## Finding a crystal with a chosen minimum direct gap among films with (100) faces

For a set of 10 films with (100) faces, the task is to find one with a minimum direct gap of 3.85 eV, within 0.10 eV. Candidates are calculated one by one with PBE in VASP 6.6.1.

The mean nearest-neighbour distance of each candidate is known from earlier calculations and is listed in the table below.

```
candidate        crystal structure                    film  mean nearest-neighbour distance (Å)
ZrO2(100)                 P4_2/mnm                  12.3 Å                               2.0442
ZrHfO4(100)                  I-4m2                   8.1 Å                               2.0018
Sc5InN6(100)                  C2/m                   9.6 Å                               2.1382
AlGa2P3(100)                Cmc2_1                  11.6 Å                               2.3518
Ga3Sb2P(100)                 I-4m2                   4.2 Å                               2.4908
LaTi2TaO8(100)               I-4m2                  10.6 Å                               1.8775
Ga2AsP(100)                      –  8 Å, As at the surface                               2.3762
Al2GaP2N(100)                I-4m2                   7.3 Å                               2.1107
Ga4InP5(100)                  Imm2                   5.9 Å                               2.3816
Sc3AlIn2N6(100)               C2/m                  13.5 Å                               2.1720
```

Among films with (100) faces, a larger mean nearest-neighbour distance has mostly come with a smaller minimum direct gap in earlier results. The search used this to decide which candidate to try. Starting with Ga2AsP(100), the calculated minimum direct gap is 1.76 eV. The result is below the target, so we choose a crystal with a smaller mean nearest-neighbour distance, namely ZrO2(100) (2.0442 Å). It gives 3.67 eV. The last two results give a linear estimate of about 2.0129 Å for the mean nearest-neighbour distance. Among the candidates left, ZrHfO4(100) is closest with 2.0018 Å, and its result is 4.28 eV. From the results so far and the rule that guided the search, the wanted crystal should have a mean nearest-neighbour distance between 2.0018 Å and 2.0442 Å. None of the untried candidates lies in this range. The closest result was that of ZrO2(100), with 3.67 eV.